### Thickness of a film with (001) faces needed for the target net spin moment per atom of FeGe (P2_13)

Goal: the thickness of a film with (001) faces at which the net spin moment per atom of FeGe (P2_13) reaches 0.66 μB, within 0.01 μB. Calculations with PBEsol in VASP 6.6.1 answer this. The available settings are limited to 4.6, 6.9, 9.2 and 11.5 Å.

Run 1 at 6.9 Å gives 0.82 μB.

Too high. One point gives no direction, so the second run is at 4.6 Å, giving 1.02 μB.

The last step moved away from the target. At 9.2 Å, on the other side, the result is 0.68 μB.

The change went the right way but not far enough. Moving on to 11.5 Å gives 0.65 μB.

That lies within tolerance of the target of 0.66 μB. The search ends after four runs.

The table lists every run above in the order it was made.

```
thickness (Å)  net moment per atom (μB)
6.9                                0.82
4.6                                1.02
9.2                                0.68
11.5                               0.65
```